Here it is shown how one of 10 crystals that contain indium can be found with a mean nearest-neighbour distance within 0.020 Å of 2.184 Å. Each calculation is made with r2SCAN in VASP 6.6.1 and covers a single candidate.

For all candidates, the mean atomic mass is known in advance. It is given in the table below.

| candidate | structure | mean atomic mass (u) |
|---|---|---|
| InP | R-3m | 72.9 |
| InNiAu | P3m1 | 123.5 |
| Al3In2As3P2 | R3m | 59.7 |
| Ga2InAs3 | Imm2 | 79.8 |
| In7Sb2As5 | R3m | 101.6 |
| Al2GaInN4 | R3m | 36.8 |
| GaIn5N6 | R3 | 60.7 |
| CaInBr3 | Pnma | 78.9 |
| AlIn2As2P | I-4m2 | 72.9 |
| In4Cu7Pd | P-3m1 | 84.2 |

Earlier results for crystals that contain indium show that those with a higher mean atomic mass mostly have a larger mean nearest-neighbour distance. This is used to guide the choice of the next candidate.

1. First, In7Sb2As5 is calculated, and a value of 2.676 Å is found.
2. A lower mean atomic mass should bring the value down, so Al3In2As3P2 is chosen, with 59.7 u. Its result is 2.461 Å.
3. This result is too high, so a crystal with a lower mean atomic mass is chosen next: Al2GaInN4, whose mean atomic mass is 36.8 u. It gives 1.923 Å.

The search ends without a match. From the results obtained so far and the rule used to guide the search, the wanted crystal is expected to have a mean atomic mass between 36.8 u and 59.7 u, but none of the untried candidates falls in that range. The closest result, 1.923 Å, was obtained for Al2GaInN4.